**Screening crystals that contain tellurium by volume per atom**

The task is to find, among 13 crystals that contain tellurium, a crystal with a volume per atom of 23.7 Å³, to within 0.3 Å³. Each candidate is calculated separately with LDA in CP2K 2026.2.

The mean atomic mass needs no new calculation. Its values for all candidates are:

| candidate | structure | mean atomic mass (u) |
|---|---|---|
| SnPb2TeS2 | Imm2 | 121 |
| Cd4SnTe4Se | R3m | 116 |
| ScAsTeSe2 | R3m | 81 |
| Cd6Te2Se3S | C2/m | 100 |
| Sc2TeSe | P3m1 | 74 |
| GeBiSbTe4 | R-3m | 131 |
| YInGe2Te5 | P3m1 | 110 |
| VBiTe4 | P-6m2 | 128 |
| ZnCd3Te4 | P3m1 | 114 |
| Bi6Te5Se | P3m1 | 164 |
| Zn4Te3S | Cm | 85 |
| SnBi2Te2Se2 | R3m | 136 |
| MnBiTe3 | C2/m | 129 |

Earlier results for crystals that contain tellurium suggest a rule. Those with a higher mean atomic mass mostly show a larger volume per atom, and this steers the choice. Starting with MnBiTe3, we get 28.9 Å³. We need a lower value and therefore a lower mean atomic mass. The next candidate, Zn4Te3S (85 u), yields 25.0 Å³. The value is too high. Sc2TeSe, with a lower mean atomic mass of 74 u, comes next and gives 23.3 Å³. A straight line through the last two results puts the target at a mean atomic mass of about 77 u. Of those left, ScAsTeSe2 comes nearest (81 u), and it gives 23.5 Å³. This is the crystal the search was looking for.